Aim: find the share of O replaced by P at which TaInO4 (P2/c) has a gap between filled and empty levels of 4.4 eV, within 0.2 eV. Method: r2SCAN, run in the unnamed plane-wave code. No setting other than 0, 3.12, 6.25 and 12.5 % can be run.

At 12.5 %, the first calculation gives 0.0 eV. 3.12 % comes next and gives 1.4 eV. The opening run, made at the end of the range, came out too low, which left only one direction to search.

Still short of the target, so the search continues in the same direction to 0 %, giving 4.3 eV. This is close enough, and the search ends.